# Searching crystals that contain copper for a target formation energy

We look for a crystal with a formation energy of -1.10 eV/atom, give or take 0.10 eV/atom, among 12 crystals that contain copper. The formation energy is computed for one candidate after another, with PBE+U in VASP. Below is the mean atomic mass for all candidates, known before the search starts.

| candidate | structure | mean atomic mass (u) |
|---|---|---|
| VCuSb2O6 | P2_1/c | 45.40 |
| LiFeCuF6 | P4_2nm | 26.70 |
| CoNiCu2O4 | C2/c | 38.59 |
| Gd2Fe3Cu9Sb7 | P-6 | 90.77 |
| Cs2VCuO4 | Cmc2_1 | 55.54 |
| MnCuAgO3 | Pnna | 45.73 |
| Gd2Cu6As5 | I4/mmm | 82.34 |
| Cs2V3CuF12 | C2/m | 39.45 |
| Mn5CuF12 | Cmmm | 31.46 |
| Eu2Co3Cu9As7 | P-6 | 75.10 |
| Mn7Fe4CuO16 | C222 | 33.12 |
| CaCrCuF6 | P-31c | 29.96 |

Among crystals that contain copper, a higher mean atomic mass has mostly gone with a higher formation energy in earlier results. We use that to guide the choice. The search begins with Eu2Co3Cu9As7. Its formation energy is -0.20 eV/atom. The value lies above the target, and MnCuAgO3, whose mean atomic mass of 45.73 u is lower, is tried next. The result is -1.07 eV/atom. This crystal meets the requirement, which finishes the search after two runs.